The task is to find, among 9 crystals of space group P-6m2, a crystal with a Young's modulus of 57.49 GPa, to within 3.00 GPa. Each candidate is calculated separately with rev-vdW-DF2 in Quantum ESPRESSO 7.5. Before we begin, it helps to see what is known. Earlier calculations give the following mean nearest-neighbour distances for the candidates.

```
candidate  mean nearest-neighbour distance (Å)
GaBAsN                                    1.91
TaWTe4                                    2.78
GaN                                       1.86
AlN                                       1.82
BSb                                       2.15
WMoS4                                     2.41
GaP                                       2.26
BN                                        1.45
MoTeSe                                    2.64
```

Among crystals of space group P-6m2, a larger mean nearest-neighbour distance has mostly gone with a lower Young's modulus in earlier results. This helps us decide which candidate to try.

We begin with GaN. Its Young's modulus comes out as 112.24 GPa. The value is above the target. We therefore choose GaP, which has a larger mean nearest-neighbour distance of 2.26 Å, and obtain 58.79 GPa. We are now within the tolerance, so this is the crystal the search was meant to find.